# Searching among crystals that contain tungsten for a given minimum direct gap

Task: among 10 crystals that contain tungsten, find one with a minimum direct gap of 1.465 eV ± 0.040 eV. Each candidate is calculated separately with PW91 in GPAW. Before the property calculations, each structure was relaxed with rev-vdW-DF2.

The candidates and their known mean atomic mass:

| candidate | mean atomic mass (u) |
|---|---|
| WTeS (P-3m1) | 114.50 |
| W3MoTe3Se5 (P3m1) | 118.76 |
| WSeS (P-3m1) | 98.29 |
| WMoTe2Se2 (P3m1) | 115.49 |
| W3MoTe4Se4 (P3m1) | 122.81 |
| WMoTe3S (P3m1) | 115.77 |
| WMoTe3Se (C2/m) | 123.59 |
| W2Mo2Te7Se (P3m1) | 127.65 |
| WMoTe4 (P-6m2) | 131.70 |
| WS2 (P6_3/mmc) | 82.65 |

The mean atomic mass serves as a guide here, since earlier results for crystals that contain tungsten show that a higher mean atomic mass mostly comes with a smaller minimum direct gap. We start with WMoTe2Se2 and obtain 1.106 eV. Since that is too low, WSeS, with a lower mean atomic mass of 98.29 u, is next. Result: 1.726 eV. Above the target. Next is WTeS, whose mean atomic mass is higher at 114.50 u, with a result of 1.485 eV. It meets the target 1.465 eV, and the search ends with this crystal.